## Finding the biaxial strain in the (10-10) plane that gives SrGaSiH (P3m1) its wanted maximum zone-centre phonon frequency without LO shift

The task: find the biaxial strain in the (10-10) plane that gives SrGaSiH (P3m1) a maximum zone-centre phonon frequency without LO shift of 1105 cm⁻¹, within 1 cm⁻¹. We use PBEsol in VASP 6.6.1. The available runs use -2.4, -1.2, 0, +1.2 and +2.4 %, and nothing lies in between.

A first run at +1.2 % returns 1099 cm⁻¹. We need a second point, because the value is too low and one run does not show the way. At 0 % we get 1105 cm⁻¹. This meets the target of 1105 cm⁻¹ within the tolerance, after two runs in total.